For Al2O3 (Pna2_1), I determine with PBE calculations in VASP the biaxial strain in the (010) plane at which the minimum direct gap comes to 4.938 eV within 0.020 eV. I could only run calculations at -2.4, -1.2, 0, +1.2 and +2.4 %, so the answer is restricted to these settings.

At 0 %, the first calculation yields 4.830 eV.

This is too low, and a single run does not show which direction to take, so I run a second calculation at -2.4 %. It gives 5.002 eV.

The last two runs, joined by a straight line, put the target at roughly -1.5 %. At -1.2 %, the nearest available setting, I find 4.944 eV.

This matches the target of 4.938 eV within the tolerance, so I stopped the search after three runs.